Finding the pressure that gives Zn3GaNi3Sb (Amm2) a desired volume per atom

At which pressure does the volume per atom of Zn3GaNi3Sb (Amm2) come to 13.04 Å³, within a tolerance of 0.05 Å³? To answer this, a series of PBEsol calculations was run in Quantum ESPRESSO 7.5. Calculations are available only at 0, 4, 8 and 12 GPa, so the answer can be given only in terms of these settings.

A first calculation at 0 GPa gives a value of 13.44 Å³. The present value is too high. Given that pressure lowers the volume per atom, the appropriate step is towards 4 GPa, and the run at that setting returned 13.05 Å³. The result is thus within the tolerance, which concludes the search after two runs.